How strain along [111] under uniaxial stress controls the volume per atom of ScIn3N4 (Pm-3m)

Goal of this search: a volume per atom of 12.420 Å³ for ScIn3N4 (Pm-3m), with a tolerance of 0.020 Å³. The setting varied is strain along [111] under uniaxial stress. Calculations use PET-MAD-S 1.6 in UPET 0.3.1. We may pick from -2.4, -1.2, 0, +1.2 and +2.4 %. No other setting can be run.

The first run, at −2.4 %, gives 12.104 Å³. We know that stretching a crystal usually gives it more volume. The current value is too low. This points to −1.2 % as the next setting. The result is 12.185 Å³.

Draw a straight line through the last two results. It hits the target at about +2.3 %. We run the nearest setting, +2.4 %, and get 12.453 Å³. Results at −1.2 % and +2.4 % bracket the target. We try +1.2 %, which lies between them, and get 12.360 Å³. At this point the search stops. Neither +1.2 % nor +2.4 % is within the tolerance, although 12.420 Å³ lies between their results. The two are neighbours. Closest is +2.4 %, with 12.453 Å³. Interpolating linearly gives about +2.0 % for the target.

The table below lists every run described above, in the order in which it was made.

<table>
<tr><th>strain (%)</th><th>volume per atom (Å³)</th></tr>
<tr><td>−2.4</td><td>12.104</td></tr>
<tr><td>−1.2</td><td>12.185</td></tr>
<tr><td>2.4</td><td>12.453</td></tr>
<tr><td>1.2</td><td>12.360</td></tr>
</table>